For Ta3VMo2C6 (Pm), the biaxial strain in the (100) plane was sought at which the volume per atom equalled 10.34 Å³ to within 0.04 Å³. The runs used PBE in GPAW. Only the settings -4.5, -3, -1.5 and 0 % were available for the runs.

Starting at 0 %, the calculated value was 10.64 Å³.

At this point the result was too high. It is known that stretching a crystal usually gives it more volume. The search therefore moved to −1.5 %, which gave 10.45 Å³.

A straight line through the last two runs reached the target at about −2.4 %. The nearest setting available was −3 %, which gave 10.27 Å³.

The target of 10.34 Å³ fell between the results of −3 % and −1.5 %, two neighbouring settings, and neither result was within the tolerance. The search therefore ended without a match. Of the two, −3 % came closest, with 10.27 Å³. Interpolating linearly between the two results gave an estimate of about −2.4 % for the target.